### Finding the strain along [001] under uniaxial stress at which CsCeO2 (P4/mmm) reaches a target volume per atom

Calculations with LDA in GPAW 26.7.0 are used to determine the strain along [001] under uniaxial stress at which the volume per atom of CsCeO2 (P4/mmm) equals 21.59 Å³, within a tolerance of 0.03 Å³. Each run must use one of the following settings: -1, 0, +1 and +2 %.

We begin at 0 % and obtain 21.25 Å³. Because the current value is too low and stretching a crystal usually gives it more volume, the setting is moved accordingly. The run at +1 % gives 21.42 Å³.

A straight line through the last two runs reaches the target at about +2.0 %. The nearest available setting is +2 %, which gives 21.59 Å³. With this value the target of 21.59 Å³ is met within the tolerance, and the search is finished.